In this part we want to find the strain along [001] under uniaxial stress at which the band gap of Sb2AsPO10 (C2) reaches 2.160 eV, within 0.009 eV. To answer this we ran calculations with revPBE+D3(BJ) in CP2K. The structures we used were relaxed beforehand with a different method, PBE. The calculations could be done at -2.25, -1.5, -0.75 and 0 % only.

The first run, at 0 %, gives 2.035 eV. The value from the first run, at the extreme setting, was too low. With only one direction left to go, we moved on to -0.75 %. This run gave 2.100 eV. A straight line through the last two runs reaches the target at about -1.44 %. The nearest setting we can use is -1.5 %, and it gives 2.159 eV. We stopped here, since this result is within the tolerance. In total the search took three runs.

All of the runs described so far are summarised in the table below, in the order in which they were made.

<table>
<tr><th>strain (%)</th><th>band gap (eV)</th></tr>
<tr><td>0</td><td>2.035</td></tr>
<tr><td>-0.75</td><td>2.100</td></tr>
<tr><td>-1.5</td><td>2.159</td></tr>
</table>